**Sr2ZrSnO6 (I4/m): biaxial strain in the (001) plane required for a target minimum direct gap**

For Sr2ZrSnO6 (I4/m), the biaxial strain in the (001) plane giving a minimum direct gap of 4.036 eV within 0.010 eV is located with PBEsol calculations in GPAW 26.7.0. Runs exist for 0, +0.75, +1.5 and +2.25 % and for no other setting.

At +2.25 %, the first run yields 3.960 eV. The first run used an extreme setting and gave a value below the target, so only settings on one side remain. The next is +0.75 %, which gives 4.104 eV.

A straight line through the last two runs reaches the target at about +1.46 %. The nearest available setting, +1.5 %, gives 4.033 eV. This lies within tolerance, so the search stops after three runs.

All runs described above are listed below in the order in which they were performed.

\begin{tabular}{lr}
\hline
strain (\%) & minimum direct gap (eV) \\
\hline
2.25 & 3.960 \\
0.75 & 4.104 \\
1.5 & 4.033 \\
\hline
\end{tabular}